At what biaxial strain in the (10-10) plane does CaMg2Sb2 (P-3m1) attain a minimum direct gap of 1.44 eV, to within 0.01 eV? Calculations with PBEsol in the unnamed plane-wave code are used to answer this. Calculations are available only at the following settings: -1.2, 0, +1.2 and +2.4 %.

The search begins at 0 %, where the result is 1.38 eV. As the result falls short of the target and its dependence on the setting is not yet known, a second point is taken at -1.2 %, which gives 1.30 eV. A straight line through the last two results reaches the target at about +0.9 %. The nearest available setting, +1.2 %, gives 1.44 eV. This agrees with the target of 1.44 eV within the tolerance, and the search ends after three runs.

The table that follows lists each of the runs described above, ordered as they were performed.

| strain (%) | minimum direct gap (eV) |
|---|---|
| 0 | 1.38 |
| -1.2 | 1.30 |
| 1.2 | 1.44 |